**Choosing among crystals that contain indium to match a set effective hole mass**

The question here is which of 10 crystals that contain indium has an effective hole mass of 0.534 mₑ, to within 0.008 mₑ. We calculate the effective hole mass for one candidate at a time with PBEsol in SIESTA. The geometries used here come from an earlier relaxation with LDA. The table below lists the band gap for each candidate, taken from earlier calculations.

```
candidate,structure,band gap (eV)
Al2GaInO6,P-3m1,2.806
Lu3In2N5,C2/m,1.307
Y2ScInN4,R-3m,0.698
AlGa4InN6,Cm,1.766
Y6ScInN8,C2/m,0.382
InBN2,P3m1,0.460
Sc2GaInO6,P-3m1,2.280
Lu2GaInO6,P-3m1,1.218
ScInN2,P3m1,1.227
Sc3AlInN5,R3m,0.789
```

For crystals that contain indium, previous results suggest that the effective hole mass is usually larger when the band gap is larger. This steers the search.

For Lu2GaInO6, the first candidate, the calculated effective hole mass is 0.557 mₑ.

Since the value is too high, a crystal with a smaller band gap comes next. That is Sc3AlInN5, at 0.789 eV, and it yields 0.592 mₑ.

With Sc3AlInN5, the result moves further from the target rather than closer, so the band gap alone cannot guide the search. We keep going. Since the value is too high, a crystal with a smaller band gap comes next. That is Y2ScInN4, at 0.698 eV, and it yields 0.538 mₑ.

This is within tolerance. The answer is Y2ScInN4, with a value of 0.538 mₑ, found after three runs.